A step-by-step search among films with (110) faces for a target electron affinity

In this example we search among 15 films with (110) faces. The goal is an electron affinity of 1.9 eV, within 0.1 eV. We run HSEsol calculations in VASP, one candidate after another. The crystal structures were relaxed before these calculations. This was done with another method, PBE. We already know the band gap for every candidate from earlier calculations. Here they are.

| candidate | crystal structure | film | band gap (eV) |
|---|---|---|---|
| Ge5Sn(110) | C2/m | 7.9 Å, H-capped | 1.927 |
| CsH(110) | CsCl type | 10.9 Å | 2.708 |
| BaCl2(110) | fluorite | 12.9 Å | 5.903 |
| Li3Sb(110) | Fm-3m | 13.9 Å | 1.629 |
| LiAgF2(110) | Pmn2_1 | 8.5 Å | 3.197 |
| HgTe(110) | zinc blende | 9.4 Å | 1.137 |
| SnS(110) | Pnma | 3.8 Å | 1.546 |
| CsKI2(110) | – | 11 Å, K at the surface | 4.230 |
| Zr2Sn3O10(110) | – | 7 Å, Zr at the surface | 3.306 |
| GaCuS2(110) | I-42d | 7.6 Å | 2.494 |
| TiPtSi(110) | half-Heusler | 10.4 Å | 0.538 |
| InN(110) | zinc blende | 8.9 Å | 1.075 |
| LiGaTe2(110) | I-42d | 9.1 Å | 2.552 |
| AlP(110) | zinc blende | 9.7 Å | 1.666 |
| CdPdO2(110) | Pmna | 7.0 Å | 1.750 |

Here is a useful pattern from earlier results. Among films with (110) faces, the electron affinity is mostly smaller when the band gap is larger. This guides the search.

The first candidate is SnS(110). Its electron affinity comes out as 4.2 eV. The result is above what we want. We turn to CsKI2(110), which has a larger band gap of 4.230 eV. Its calculation gives 1.9 eV. This is the crystal we were looking for. The search stops here.